Which of 9 zirconium-doped crystals that contain sulfur has a maximum gap near the Fermi level of 0.606 eV, within 0.030 eV? We calculate the maximum gap near the Fermi level for one candidate at a time, using r2SCAN+D3(BJ) in VASP. We start from values found in earlier calculations. The following table gives the change in volume per atom for each candidate.

```
candidate,crystal structure,defect,change in volume (%)
TiS3,P2_1/m,"Zr-doped, cell of 32 atoms",1.812
HfSeS,P-3m1,"Zr-doped, cell of 24 atoms",0.261
SnS2,R-3m,"Zr-doped, cell of 36 atoms",0.173
TiSnSeS3,P3m1,"Zr-doped, cell of 36 atoms",1.298
AgBiSCl2,Cmcm,"Zr-doped, cell of 30 atoms",-1.741
HfSnS4,P-3m1,"Zr-doped, cell of 24 atoms",0.238
Hf2Se3S,P3m1,"Zr-doped, cell of 24 atoms",0.255
Hf3SeS5,P3m1,"Zr-doped, cell of 36 atoms",0.154
TiSn2S6,P-3m1,"Zr-doped, cell of 36 atoms",0.070
```

In earlier results for zirconium-doped crystals that contain sulfur, crystals with a larger change in volume per atom mostly show a smaller maximum gap near the Fermi level. The choice of candidate follows this trend. We start the search with Zr-doped TiSnSeS3 and obtain 0.203 eV. We are below the target, so the next crystal should have a smaller change in volume per atom. Zr-doped HfSnS4 fits, with 0.238 %, and gives 1.326 eV. Too high. To bring the value down, we move to a larger change in volume per atom. The next candidate is Zr-doped HfSeS with 0.261 %, and it gives 0.621 eV. That value is near enough to the target, and we stop here with this crystal.